For MgZnSe2 (R3m), the density depends on the biaxial strain in the (10-10) plane. The aim is to find the setting that gives 4.20 g/cm³ within a tolerance of 0.01 g/cm³, and PET-MAD-S 1.6+D3(BJ) calculations in UPET are used for this. Only a limited set of settings is available for the calculations, namely 0, +0.8, +1.6 and +2.4 %.

At 0 %, the calculation yields 4.27 g/cm³.

It is known that stretching a crystal usually lowers its density. With the current value too high, the setting is therefore moved to +0.8 %, and 4.23 g/cm³ is obtained.

Drawing a straight line through the two most recent results places the target at about +1.40 %. The calculation is carried out at +1.6 %, the setting closest to this, giving 4.20 g/cm³.

The target of 4.20 g/cm³ is thus met within the tolerance, and the search is complete after three runs.